Adjusting the mean nearest-neighbour distance of CrSbS3 (single layer) by biaxial strain in its plane

This section describes a search for the biaxial strain in its plane that brings the mean nearest-neighbour distance of CrSbS3 (single layer) to 2.397 Å, within 0.001 Å. All runs use PBEsol in GPAW 26.7.0. Calculations are available only at the following settings: -2.4, -1.2, 0, +1.2 and +2.4 %.

At 0 %, the starting point, the calculation returns 2.393 Å. With the value too low, the relation that stretching a crystal usually moves its atoms apart determines the side on which to continue. The run at +1.2 % returns 2.397 Å. As this lies within the tolerance, the search terminates here.